Screening work functions of films that contain copper

Search among 13 films that contain copper for one with a work function of 4.572 eV, with a tolerance of 0.060 eV. The work function of each candidate is calculated in turn, with PBEsol in GPAW 26.7.0. The table below collects the mean nearest-neighbour distance of each candidate, known from previous calculations.

| candidate | crystal structure | film | mean nearest-neighbour distance (Å) |
|---|---|---|---|
| CuPdSn2(010) | Pnnm | 7.0 Å | 2.59 |
| CuTe(110) | rock salt | 7.6 Å | 2.61 |
| AlCu(10-10) | R-3m | 4.0 Å | 2.48 |
| TiCu2Au(110) | P4/mmm | 4.5 Å | 2.55 |
| Al4CuRh(100) | I422 | 6.0 Å | 2.46 |
| ZnCuS2(11-20) | P3m1 | 5.5 Å | 2.21 |
| CoCuSi2(010) | Pmc2_1 | 5.7 Å | 2.31 |
| Al2CuRu(110) | Cmme | 6.4 Å | 2.50 |
| TiCuMo2(010) | – | 9 Å, Cu at the surface | 2.55 |
| HfCu2P2(0001) | P-3m1 | 18.3 Å | 2.33 |
| ScCu(010) | Cmcm | 4.9 Å | 2.63 |
| Mg3Cu2O5(001) | – | 10 Å, Cu at the surface | 2.11 |
| LaCu2Ge2(100) | I4/mmm | 6.3 Å | 2.55 |

Guiding the choice: in earlier results for films that contain copper, those with a larger mean nearest-neighbour distance mostly had a smaller work function.

A first calculation on ScCu(010) returns 3.575 eV. Since this falls short, a candidate with a smaller mean nearest-neighbour distance is chosen: HfCu2P2(0001) (2.33 Å), which returns 4.551 eV. This is the crystal we were looking for, so the search stops here.